Adjustment of biaxial strain in the (0001) plane for a prescribed density of PtMoTe4 (P-6m2)

At which biaxial strain in the (0001) plane does the density of PtMoTe4 (P-6m2) reach 8.674 g/cm³, within 0.020 g/cm³? This is determined by calculations with rev-vdW-DF2 in VASP 6.6.1. No settings other than -2, -1, 0, +1 and +2 % were considered in the calculations.

The first run, at +2 %, gives 8.531 g/cm³.

The next run used 0 %, which gave 8.703 g/cm³. This setting was chosen on the side indicated by physics, since stretching a crystal usually lowers its density and the preceding value was too low.

The results at 0 % and +2 % bracket the target. A run at +1 %, in between, gives 8.626 g/cm³.

Between the neighbouring settings 0 % and +1 % the result passes through the target 8.674 g/cm³, but neither setting gives a value within the tolerance. A straight line through the two results meets the target at about +0.4 %. The closer setting is 0 %, with 8.703 g/cm³.